Sought is the pressure that brings the mean nearest-neighbour distance of AlAuO2 (R-3m) to 2.119 Å, to within 0.001 Å, as calculated with PBE in VASP 6.6.1. The setting must be one of 0, 1.5, 3 and 6 GPa, as no other runs are possible.

At 6 GPa, the first run gives 2.103 Å. So far the result is too low, and pressure usually brings the atoms closer together. This points to 1.5 GPa as the next setting. It gives 2.121 Å.

Since the target falls between the values at 1.5 GPa and 6 GPa, 3 GPa is tried, giving 2.115 Å. Between the neighbouring settings 1.5 GPa and 3 GPa the result passes the target of 2.119 Å, yet both miss the tolerance. So the search ends without a match. 1.5 GPa comes closest with 2.121 Å, and a straight line between the two points gives about 2.0 GPa for the target.